## Finding a crystal with a target longitudinal speed of sound among crystals of space group R-3m

Among 11 crystals of space group R-3m, we want one with a longitudinal speed of sound of 6.6 km/s, give or take 0.3 km/s. The calculations use PBEsol in VASP 6.6.1 and treat one candidate per run.

Earlier calculations have already provided the mean nearest-neighbour distance of these candidates. They are listed here.

| candidate | mean nearest-neighbour distance (Å) |
|---|---|
| CsYSe2 | 3.035 |
| Ge3SnTe4 | 2.981 |
| ScAl2GaN4 | 2.082 |
| BaHgO2 | 2.149 |
| KYTe2 | 3.170 |
| Ca2AsBr | 2.945 |
| Ga4C3 | 2.005 |
| Al4InN5 | 2.067 |
| P | 2.308 |
| RbClF2 | 2.113 |
| NaInS2 | 2.694 |

Earlier results for crystals of space group R-3m show that those with a larger mean nearest-neighbour distance mostly have a lower longitudinal speed of sound. This guides which candidate to try next. The first candidate is Al4InN5, and its longitudinal speed of sound comes out as 9.5 km/s. The result is above the target. We move to a crystal with a larger mean nearest-neighbour distance, NaInS2 at 2.694 Å, and obtain 4.8 km/s. Too low, so we choose a smaller mean nearest-neighbour distance. The next candidate is P (2.308 Å), which gives 6.8 km/s. Since this matches 6.6 km/s within the tolerance, the search ends with this crystal.